# Search over pressure for a target minimum direct gap of TaSbO5 (Cmmm)

Which pressure gives TaSbO5 (Cmmm) a minimum direct gap of 0.589 eV within 0.040 eV? Calculations with PBE in Quantum ESPRESSO 7.5 answer this. Runs are restricted to 0, 5, 10 and 20 GPa, with no intermediate settings possible.

The search begins at 0 GPa, with a result of 0.203 eV.

Since the first run, at the extreme setting, came out too low, the search can only move in one direction. 10 GPa comes next and gives 0.869 eV.

By a linear estimate, the target lies at about 5.8 GPa. The next run uses 5 GPa, the nearest available, and gives 0.589 eV.

With the result this close to 0.589 eV, within the tolerance, no further runs are needed. The search took three runs.